Setting the biaxial strain in the (0001) plane to hit a target in-plane stress for H4NF (P6_3mc)

To find the biaxial strain in the (0001) plane that gives H4NF (P6_3mc) an in-plane stress of 0.161 GPa (within 0.030 GPa), I ran the unnamed code with r2SCAN at several settings. Keep in mind that the settings are limited to -1, -0.5, +0.5 and +1 %.

I began with a run at -1 %. It came out at -0.309 GPa. We are too low at this point. It is known that more stretching needs more tensile stress. That points to -0.5 %, which gives -0.157 GPa. From the last two runs, a linear estimate gives roughly +0.55 %. So I ran +0.5 %, the nearest setting. That gave 0.160 GPa. This lies within the tolerance of the target. The search took three runs.